A target volume per atom among crystals that contain germanium

Task: find, among 9 crystals that contain germanium, a crystal whose volume per atom is 10.20 Å³ (tolerance 0.50 Å³). Method: PET-OMAD-S, program: UPET, one candidate per run.

The mean atomic mass is already known for each candidate and is listed below.

| candidate | structure | mean atomic mass (u) |
|---|---|---|
| Si10GeSn | Cm | 39.3 |
| Ge5As3 | P4/mmm | 73.5 |
| MgSc2GeO6 | P2_1/c | 28.3 |
| Si4Ge3Sn | Pm-3m | 56.1 |
| Si4GeC5 | Cm | 24.5 |
| Si3Ge4C | P3m1 | 48.3 |
| Ge3As4 | Fd-3m | 73.9 |
| In2Ge | antifluorite | 100.8 |
| Si4Ge5Sn2C | Cm | 60.4 |

In earlier results for crystals that contain germanium, the mean atomic mass and the volume per atom mostly rise together: a higher mean atomic mass, a larger volume per atom. This trend guides the search among the candidates.

1. First candidate: Si4Ge5Sn2C, with 21.11 Å³.
2. The value is above the target. The next candidate, Si4GeC5, has a lower mean atomic mass of 24.5 u and yields 10.64 Å³.

This crystal meets the target 10.20 Å³ within the tolerance, so it is the one sought. The search ends after two runs.